This section seeks, among 11 crystals of space group Immm that contain tin, a crystal whose bulk modulus equals 32.31 GPa to within 7.00 GPa, with each candidate calculated in turn using MACE-MPA-0 as implemented in MACE. The mean nearest-neighbour distance of each candidate, known from earlier calculations, is listed in the following table.

| candidate | mean nearest-neighbour distance (Å) |
|---|---|
| SiGe2SnO8 | 1.8747 |
| HfSi2SnO8 | 1.8508 |
| Ba2Sn3 | 3.2760 |
| Ti2GeSnO8 | 1.9472 |
| Hf2GeSnO8 | 1.9942 |
| SiSn3O8 | 1.9180 |
| Si3GeSn4O16 | 1.8657 |
| SnPb2TeSe2 | 3.0988 |
| La3Sn2N3O4 | 2.2156 |
| Si2GeSnO8 | 1.8427 |
| Ni3CuSn2 | 2.5420 |

The choice of candidates is guided by earlier results for crystals of space group Immm that contain tin, in which the bulk modulus is mostly lower where the mean nearest-neighbour distance is larger.

The search opens with HfSi2SnO8, for which the bulk modulus comes to 226.13 GPa. With the value too high, the next choice is Ba2Sn3, which has a larger mean nearest-neighbour distance of 3.2760 Å and gives 29.43 GPa. This crystal thus meets the target of 32.31 GPa, which concludes the search.